This search concerns NiSi2 (fluorite). We want the shear strain between [110] and [001] at which its mean nearest-neighbour distance is 2.277 Å, within 0.002 Å. All runs use HISS in the unnamed plane-wave code. The available settings are 0, +2.25, +4.5 and +6.75 %. No other values can be used.

The first run is at 0 %. It gives 2.316 Å. Our first run took an end setting. The value came out too high. So we can only move in one direction. We try +4.5 % and get 2.290 Å. We draw a straight line through the last two results. It meets the target at about +6.8 %. We run at +6.75 %, the closest setting we have, and get 2.277 Å. This is close enough to 2.277 Å. We stop after three runs.